Goal: find the biaxial strain in the (001) plane at which Ge (diamond) has a density of 5.20 g/cm³ (±0.02 g/cm³). All runs used PBEsol in Quantum ESPRESSO. Runs are only available at -2.4, -1.2, 0, +1.2 and +2.4 %.

The first run, at 0 %, gives 5.28 g/cm³. Since stretching a crystal usually lowers its density and the value so far is too high, +2.4 % is the next setting to try. It gives 5.13 g/cm³. A straight line through the last two runs reaches the target at about +1.3 %. The nearest available setting is +1.2 %, which gives 5.20 g/cm³. That is within the tolerance, so the search stops here.